Calculations with PBEsol, run in the unnamed plane-wave code, are used here to find the biaxial strain in the (001) plane that brings the volume per atom of Si3Ge3N8 (Pm) to 11.11 Å³ within 0.02 Å³. Runs are possible at -2.25, -1.5, -0.75 and 0 %, and at no other settings.

To begin with, a calculation at 0 % yields 11.39 Å³. It is well established that stretching a crystal usually gives it more volume. Given that the current value is too high, -0.75 % is the natural next choice, and it yields 11.29 Å³. By a linear estimate from the last two runs, the target lies near -2.10 %. The run at -2.25 %, the nearest setting available, gives 11.07 Å³. With the target somewhere between the runs at -2.25 % and -0.75 %, a calculation at -1.5 % follows and yields 11.18 Å³. Neither -2.25 % nor -1.5 % lands within the tolerance, although these neighbouring settings give results on either side of 11.11 Å³. The nearer one is -2.25 %, with 11.07 Å³. Interpolating in a straight line, the target would be reached at about -1.98 %.